At which biaxial strain in the (100) plane does the band gap of InAgCl4 (C2/m) reach 1.585 eV, within 0.004 eV? This question is answered by calculations with LDA (VWN) in FLEUR. The crystal structures had been relaxed with PBE+D3(BJ) before these calculations. Runs are available at -1.5, -0.75, 0, +0.75 and +1.5 % and at no other settings.

A first calculation is made at +1.5 %. The result is 1.519 eV. An extreme setting was tried first. Its result falls short of the target, which leaves settings on one side only. Next: +0.75 %, with 1.544 eV. From the last two runs, a linear estimate gives about -0.48 %. The next run is made at -0.75 %, the setting closest to it, with the result 1.586 eV. Since this is within the tolerance, the search is complete.